This search looks for the biaxial strain in the (001) plane that gives Ba2HfTiO6 (P4mm) an electronic permittivity of 5.241, within 0.005. All runs use PBEsol in VASP. The available settings are -2.4, -1.2, 0, +1.2 and +2.4 %. No others can be run.

Starting point: 0 %. Result: 5.277. Above target. With one point the trend is unknown, so −1.2 % is tried next. Result: 5.256.

The last two points on a straight line give about −2.1 % for the target. The run goes to −2.4 %, the nearest option, and gives 5.232. −2.4 % and −1.2 % are adjacent settings. Their results bracket the target of 5.241. Neither lies within the tolerance. The nearer one is −2.4 %, giving 5.232. The target would be reached at about −2.0 % on a straight line between them.